# Searching among crystals of space group P4/nmm that contain germanium for a chosen net spin moment per atom

Among 10 crystals of space group P4/nmm that contain germanium, is there one whose net spin moment per atom comes to 0.09 μB, within 0.02 μB? The net spin moment per atom of each candidate is worked out in turn, using PBEsol in the unnamed code. The table that follows sets out the mean nearest-neighbour distance for each candidate, taken from earlier calculations.

```
candidate   mean nearest-neighbour distance (Å)
MnZnGe                                     2.49
MnInGe                                     2.58
NbNiGe2                                    2.50
LaMnGe                                     2.66
ThCo2Ge2                                   2.51
CoPd2IrGe2                                 2.40
Pd2IrRuGe2                                 2.43
MgMnGe                                     2.56
NiRuGe                                     2.40
MnAlGe                                     2.51
```

Earlier results for crystals of space group P4/nmm that contain germanium show that those with a larger mean nearest-neighbour distance mostly have a larger net spin moment per atom as well, which helps to guide the choice. Beginning with MnAlGe, we obtain a net spin moment per atom of 0.59 μB. To bring the value down, the next choice has a smaller mean nearest-neighbour distance: CoPd2IrGe2, at 2.40 Å, giving 0.04 μB. The result falls short, pointing to a crystal with a larger mean nearest-neighbour distance. We take Pd2IrRuGe2, at 2.43 Å, and obtain 0.10 μB. That settles it: this is the crystal that meets the target of 0.09 μB.